This page records a search for the pressure that brings the mean nearest-neighbour distance of InCuAg2Au (R3m) to 2.734 Å (tolerance 0.002 Å), using r2SCAN in VASP. Runs are possible at 0, 2, 4 and 6 GPa and at no other settings.

First run: 0 GPa, result 2.772 Å. The result so far is too high. Since pressure usually brings the atoms closer together, I moved to 2 GPa, which gives 2.757 Å. A straight line through the last two runs reaches the target at about 5.1 GPa. The nearest setting available is 6 GPa, which gives 2.733 Å. This lies within the tolerance, which ends the search after three runs.